The task is to find a crystal with a volume per atom of 10.197 Å³, within 0.800 Å³, among 9 crystals of three elements. Calculations run one by one with SevenNet-0+D3(BJ) in SevenNet. Known mean atomic mass of each candidate:

| candidate | structure | mean atomic mass (u) |
|---|---|---|
| GaBSb2 | P-4m2 | 81.01 |
| GaAlP2 | P3m1 | 39.66 |
| GaPO4 | I-4 | 27.45 |
| HgCdTe2 | P-4m2 | 142.05 |
| ScAlO3 | R3c | 23.99 |
| LiBF4 | Cmcm | 15.62 |
| CdPSe3 | R-3 | 76.06 |
| Cs3RbH4 | Pm-3m | 61.03 |
| Sc3InO6 | Pc | 34.57 |

Among crystals of three elements, a higher mean atomic mass mostly goes with a larger volume per atom. This is known from earlier results. The search uses it to pick candidates.

CdPSe3 is calculated first. It gives 23.645 Å³.

The value is too high, so the search moves to a lower mean atomic mass. LiBF4 has 15.62 u, and its result is 10.541 Å³.

This crystal fits. The search is complete after two runs.